Which crystal should we pick? The candidates are 9 crystals that contain cadmium. The goal is a transverse speed of sound of 2.43 km/s, within 0.05 km/s. We compute the transverse speed of sound of each candidate separately, with SevenNet-0 in SevenNet.

The table below lists the mean atomic mass of each candidate. These values are already known.

```
candidate          mean atomic mass (u)
Cd4Ag5 (I4/mmm)                   109.9
Mg3Cd3SeS5 (Pmm2)                  54.1
ZnCd2TeS2 (Imm2)                   80.3
MgZn3Cd2O6 (Cm)                    45.1
Cd4TeSeS2 (Amm2)                   90.0
Mn3CdGe2 (P6/mmm)                  70.4
CdSnS3 (R32)                       65.5
Cd5HgSe2S4 (P3m1)                  87.4
Cd3PbSe4 (R3m)                    107.5
```

We can use a trend seen in crystals that contain cadmium. Those with a higher mean atomic mass mostly have a lower transverse speed of sound.

The first candidate is ZnCd2TeS2. Its transverse speed of sound comes out at 1.66 km/s.

With the result below the target, the search moved to MgZn3Cd2O6, whose mean atomic mass is lower at 45.1 u, and obtained 2.41 km/s.

That is our crystal. In total we made two runs.